Matching a target maximum zone-centre phonon frequency without LO shift across crystals of four elements

The goal is a maximum zone-centre phonon frequency without LO shift of 639.8 cm⁻¹, within 20.0 cm⁻¹, among 15 crystals of four elements. We calculate candidates one by one with PET-OMat-S in UPET.

Earlier calculations give the bulk modulus for every candidate, as the following table shows.

```
candidate     structure  bulk modulus (GPa)
Al2Ga2P3Cl3          C2                54.0
Ba2VAsO6         P4/mmm               129.2
K4SrSe2I2        P4/mmm                11.2
KNdMgHg           F-43m                25.7
AlGa2InSb4         Amm2                43.0
NbW2CN2           P-6m2               345.4
HfTi4C2N3           R3m               253.3
ZrCo6SiGe5        P-6m2               172.4
Ba4MgZnAs4         I222                35.9
CdNi4HgO8         I-4m2               121.4
Mg5Zn3Se7S          R3m                49.2
Zr2HfTiN4          Pmm2               230.6
AlCoCuRu           P4mm               173.7
Ca10As5Br4Cl       R-3m                30.4
Ca2NiMoO6         Fm-3m               141.5
```

Among crystals of four elements, a higher bulk modulus mostly goes with a higher maximum zone-centre phonon frequency without LO shift, according to earlier results. This guides which candidate we try. The first candidate is CdNi4HgO8, and its maximum zone-centre phonon frequency without LO shift comes out as 614.3 cm⁻¹. This is too low, so we move to a crystal with a higher bulk modulus: Ba2VAsO6, with 129.2 GPa. It gives 529.6 cm⁻¹. For Ba2VAsO6, the value goes the wrong way, which shows that the bulk modulus is not all that counts. We need a higher result, so we take AlCoCuRu, with a higher bulk modulus of 173.7 GPa. The calculation gives 306.0 cm⁻¹. The result for AlCoCuRu runs against the rule of thumb, so other factors besides the bulk modulus play a part. Since the value is too low, we try NbW2CN2, which has a higher bulk modulus (345.4 GPa). It gives 640.9 cm⁻¹. This is the crystal we look for, and no further candidates are needed.